We want the density of W2MoSi5Ge (Cm) to come to 8.7 g/cm³, give or take 0.1 g/cm³, by changing the biaxial strain in the (100) plane. Each run is a calculation with PBEsol in GPAW 26.7.0. Only the following settings are available for runs: 0, +1, +2 and +3 %.

The first run, at 0 %, gives 9.2 g/cm³. The value so far is too high. Since stretching a crystal usually lowers its density, the next setting should be +2 %. The run at +2 % gives 8.9 g/cm³. From a straight line through the last two points we estimate +3.3 %. The closest setting available is +3 %, giving 8.7 g/cm³. Since this is within the tolerance, the search is finished after three runs.